Target lattice parameter b for TaReMo2S8 (P2/m), varying the pressure

The question is at which pressure the lattice parameter b of TaReMo2S8 (P2/m) comes to 3.197 Å, within 0.003 Å. It is settled by r2SCAN+D3(BJ) calculations run in VASP 6.6.1. Calculations are available at 0, 1.5, 3 and 4.5 GPa and at no other settings.

The first run, at 0 GPa, gives 3.235 Å. Current result too high, and pressure usually shortens the lattice parameters, so the search moves to 3 GPa. Result: 3.195 Å. The search ends with this run, as the result lies within the tolerance.